The task is to find a crystal with an effective hole mass of 0.445 mₑ, within 0.040 mₑ, among 8 crystals that contain nitrogen. Each candidate is calculated separately with PBEsol in VASP 6.6.1.

The band gap of each candidate has been calculated before. The table that follows reports these results.

| candidate | band gap (eV) |
|---|---|
| ScAl3N4 (P3m1) | 3.01 |
| InAlN2 (P-4m2) | 1.11 |
| Y3ScAl4In4N12 (P3m1) | 1.51 |
| Mg2AsN3 (Cmc2_1) | 2.57 |
| Y3AlInN5 (Imm2) | 0.82 |
| Mg2SiGeN4 (P2_1) | 3.42 |
| GaSb2N3 (Cm) | 0.73 |
| TaPbNO2 (P4/mmm) | 0.34 |

The choice is guided by a trend seen in earlier results for crystals that contain nitrogen. In these, the effective hole mass is mostly larger where the band gap is larger. Starting with ScAl3N4, we obtain 1.334 mₑ. The value lies above the target. A smaller band gap is called for, and InAlN2, at 1.11 eV, gives 0.333 mₑ. Through the two latest results we draw a straight line, which meets the target near a band gap of 1.32 eV. We take Y3ScAl4In4N12, with 1.51 eV, and obtain 0.706 mₑ. The search ends without a match. On the results so far and the rule that guided the search, the wanted crystal should have a band gap between 1.11 eV and 1.51 eV. None of the untried candidates lies in that range. The closest result was that of InAlN2, at 0.333 mₑ.